# Which of the crystals that contain magnesium has the wanted band gap?

In this exercise, the band gap of 11 crystals that contain magnesium is calculated one at a time with SG4 in VASP until one comes within 0.100 eV of 3.423 eV.

Before starting, look at the volume per atom of the candidates, which earlier calculations provide:

| candidate | volume per atom (Å³) |
|---|---|
| MgGeBi2 (I-42d) | 33.80 |
| MgAl2O4 (spinel) | 9.47 |
| MgCdTe2 (P-6m2) | 26.41 |
| MgHgTe2 (P-4m2) | 33.87 |
| MgGa2SiAs4 (I-4) | 22.93 |
| Mg2AlGa3O8 (R-3m) | 10.19 |
| Mg2GeO4 (I-42d) | 12.03 |
| Ba2MgO3 (P-3m1) | 16.53 |
| MgGa2O4 (spinel) | 10.43 |
| MgZnCd2O4 (Amm2) | 13.94 |
| MgBe7C4 (P-43m) | 7.49 |

Among crystals that contain magnesium, earlier results show that a larger volume per atom mostly goes with a smaller band gap. We use this to choose the next candidate.

We start with MgAl2O4. Its band gap comes out as 5.202 eV. Since the result is too high, we pick a crystal with a larger volume per atom, namely Ba2MgO3 (16.53 Å³), and get 2.005 eV. Drawing a straight line through the last two results gives a volume per atom of about 13.40 Å³. The closest remaining candidate is MgZnCd2O4, at 13.94 Å³, which gives 0.359 eV. The result for MgZnCd2O4 moved away from the target, against the rule of thumb, so volume per atom is not all that counts. The search goes on. With the value below the target, Mg2AlGa3O8 is chosen for its smaller volume per atom of 10.19 Å³. It yields 3.485 eV. This crystal matches the target of 3.423 eV within the tolerance, so it is the one we were looking for.